### Screening crystals that contain magnesium for a given minimum direct gap

We search 12 crystals that contain magnesium for a minimum direct gap of 5.28 eV, within 0.20 eV, calculating one candidate at a time with HSE06 in VASP 6.6.1. Before these calculations, the crystal structures had been relaxed with PBE.

Each candidate's mean atomic mass is already available, as listed here.

| candidate | structure | mean atomic mass (u) |
|---|---|---|
| Mg2TeS | P3m1 | 52 |
| Mg4CdSe5 | I-4m2 | 60 |
| MgZnSe2 | P6_3mc | 62 |
| MgCdSn2O6 | R3 | 47 |
| Mg2ZrSiO6 | R3 | 26 |
| MgZnO2 | R3m | 30 |
| Mg2SiO4 | I4/mmm | 20 |
| Mg2Cd2Te3Se | Amm2 | 92 |
| Mg2HfSiO6 | R3 | 35 |
| MgCO3 | Pnma | 17 |
| MgCdS2 | P3m1 | 50 |
| MgF2 | Pnma | 21 |

For crystals that contain magnesium, previous calculations show a trend: as the mean atomic mass rises, the minimum direct gap mostly falls. A higher mean atomic mass therefore suggests a smaller minimum direct gap.

First comes MgF2, whose minimum direct gap is 8.30 eV. This is too high, so a crystal with a higher mean atomic mass is next: MgCdS2, with 50 u. It gives 2.98 eV. Based on a straight line through the last two values, the target lies at a mean atomic mass of approximately 37 u. The closest candidate not yet calculated is Mg2HfSiO6, at 35 u, and its result is 6.55 eV. The last two results, joined by a straight line, reach the target at a mean atomic mass of about 40 u. Next comes MgCdSn2O6, the closest left at 47 u, which gives 3.31 eV. No crystal meeting the condition was found in four runs. Taken together with the guiding rule, the results narrow the wanted mean atomic mass to the interval between 35 u and 47 u. The untried candidates all lie outside it, so the search ends. The closest value obtained was 6.55 eV, for Mg2HfSiO6.